For ZnCu2SnO4 (P-3m1), the volume per atom should come to 12.65 Å³, within 0.04 Å³, and the task is to find the pressure that does this. Calculations are made with LDA in VASP. The setup allows runs at 0, 2, 4 and 8 GPa, with no settings in between or beyond these.

First run: at 4 GPa, the value is 12.22 Å³. So far the result is too low. It is known that pressure lowers the volume per atom. That points to 2 GPa as the next setting, and it gives 12.42 Å³.

A linear estimate from the last two points puts the target near -0.3 GPa. I run at 0 GPa, the closest setting, and get 12.63 Å³. The result is within the tolerance, so no further runs are needed. The search took three runs in total.

The runs described so far are listed below in the order in which they were done.

| pressure (GPa) | volume per atom (Å³) |
|---|---|
| 4 | 12.22 |
| 2 | 12.42 |
| 0 | 12.63 |